Required strain along [110] under uniaxial stress for a target volume per atom in CoSi2 (fluorite)

This memo tracks a search on CoSi2 (fluorite). The strain along [110] under uniaxial stress is varied until the volume per atom is 12.174 Å³ within 0.007 Å³. All runs use LDA in CP2K 2026.2. The calculations cover -1, 0, +1 and +2 %. No other settings are available.

We begin at +2 % and get 12.324 Å³. It is known that stretching a crystal usually gives it more volume. The value is too high, so 0 % is the next setting. It gives 12.221 Å³. By a straight line through the last two results, the target lies at about -0.9 %. Closest setting: -1 %. It gives 12.178 Å³. The result is close enough to 12.174 Å³. The search ends here, after three runs.

The runs above are summarized in the table below, oldest first.

```
strain (%),volume per atom (Å³)
2,12.324
0,12.221
-1,12.178
```